This experiment determines, with PBE in VASP, the pressure at which Zn5Se2S3 (R3m) has a band gap within 0.007 eV of 1.644 eV. No relaxation was performed at this stage. The structures had already been relaxed with PBEsol. No setting other than 0, 1, 2 and 3 GPa can be used in the runs.

The first run is made at 0 GPa and gives 1.596 eV. Since the result at the extreme setting was already too low, the search continues on the one remaining side with 2 GPa, which gives 1.696 eV.

Estimate (straight line through the last two runs): about 1.0 GPa. Next run at 1 GPa, nearest available. Result: 1.647 eV. That lies within the tolerance, and no further runs are needed.